A formation energy of -2.82 eV/atom, within 0.10 eV/atom, is the target for a search among 12 crystals that contain lead. Each candidate is calculated in turn with PBEsol in Quantum ESPRESSO. Earlier calculations give the volume per atom of every candidate, as listed in the following table.

```
candidate             volume per atom (Å³)
AuHgPbP2 (Cm)                         21.9
SiSnPb2P4 (I-4)                       23.8
BaLaPbPO6 (F-43m)                     13.5
GePb3Se4 (Pm-3m)                      26.7
LiAuPbN2 (P-4m2)                      14.8
Hf2TiSnPb4O12 (I4mm)                  13.6
MgPbTeSe (Pmm2)                       29.0
HgPb3Se4 (Pm)                         32.8
HgPbSe2 (P3m1)                        33.2
SrTi2PbO6 (Fm-3m)                     11.9
CaZrPd2Pb (Cmmm)                      20.6
Sr2HfPbO6 (Fm-3m)                     14.4
```

A trend is known from earlier results for crystals that contain lead: a larger volume per atom mostly goes with a higher formation energy. It is applied here to guide the choice.

1. For MgPbTeSe, the first candidate, a formation energy of -0.65 eV/atom is obtained.
2. A smaller volume per atom is sought because the last value is too high. The candidate LiAuPbN2 (14.8 Å³) is taken and gives 0.69 eV/atom.
3. Contrary to the rule of thumb, the value for LiAuPbN2 lies further from the target. The volume per atom is therefore not the only factor, and the search goes on. As the last value lies above the target, BaLaPbPO6, with a smaller volume per atom of 13.5 Å³, follows. It yields -2.44 eV/atom.
4. With the result too high, SrTi2PbO6 is calculated next, as its volume per atom of 11.9 Å³ is smaller. The value obtained is -2.83 eV/atom.

The target of -2.82 eV/atom is met, so this is the crystal that was looked for.